Target: ionisation energy of 6.195 eV, within 0.050 eV, among 12 films that contain selenium. Method HSE06@PBE, program GPAW, one candidate per run. Geometries: relaxed earlier with PBEsol.

Values of band gap for the candidates are known from earlier calculations and are given in the following table.

```
candidate	crystal structure	film	band gap (eV)
ZnSe(110)	zinc blende	11.9 Å	2.74
CdSe(10-10)	wurtzite	7.4 Å	2.13
PdPtSe4(001)	P2_1/c	11.8 Å	0.74
Ga2Se3(010)	–	12 Å, Se at the surface	2.15
Sn2SeS(100)	Pmn2_1	4.1 Å	1.40
ZnCdTeSe(110)	–	9 Å, Se at the surface	1.99
Cd2TeSe(11-20)	P3m1	8.9 Å	2.23
Y10Se2O13(100)	–	11 Å, Se at the surface	2.38
Ga2SeS2(010)	Cc	9.8 Å	2.52
ZnTl2GeSe4(100)	I-42m	4.0 Å	1.45
ZnCdSeS(11-20)	R3m	10.0 Å	2.49
Cd2HgSe2S(100)	Imm2	4.3 Å	2.39
```

In earlier results for films that contain selenium, the ionisation energy is mostly higher where the band gap is larger. This was taken as a guide for the search among films that contain selenium. Sn2SeS(100) is calculated first: 5.211 eV. Too low. Next is ZnCdSeS(11-20), whose band gap is larger (2.49 eV). Result: 6.314 eV. The target corresponds, by a straight line through the two latest results, to a band gap of about 2.37 eV. Y10Se2O13(100) is closest at 2.38 eV. It gives 5.273 eV. Below target, hence a candidate with a larger band gap: Cd2HgSe2S(100) (band gap 2.39 eV) gives 6.174 eV. With this result the search ends, since this crystal is the one being looked for.